The task is to pick, from 12 crystals of space group P6/mmm, a crystal whose mean nearest-neighbour distance is 2.654 Å, within 0.040 Å. The mean nearest-neighbour distance is computed with r2SCAN+rVV10 in the unnamed plane-wave code, one candidate after another.

As a guide, the mean atomic mass of all candidates is listed here.

| candidate | mean atomic mass (u) |
|---|---|
| ZnC6 | 19.64 |
| LaPd5 | 111.83 |
| NbSi2 | 49.69 |
| ScZn3C2 | 44.19 |
| NiC6 | 18.68 |
| Ni6MoSi6 | 47.43 |
| YZn3C2 | 51.51 |
| LaZn3C2 | 59.85 |
| WO3 | 57.96 |
| LaIr3Si2 | 128.62 |
| Mn3CdGe2 | 70.41 |
| LaIr3Ge2 | 143.47 |

For crystals of space group P6/mmm, earlier results show that those with a higher mean atomic mass mostly have a larger mean nearest-neighbour distance. That helps decide which candidate to try next. The first candidate is NiC6, with a mean nearest-neighbour distance of 1.547 Å. Since the result is too low, I moved to a crystal with a higher mean atomic mass, namely LaIr3Ge2 (143.47 u), which gives 2.629 Å. That is within tolerance, so this crystal is the answer to the search.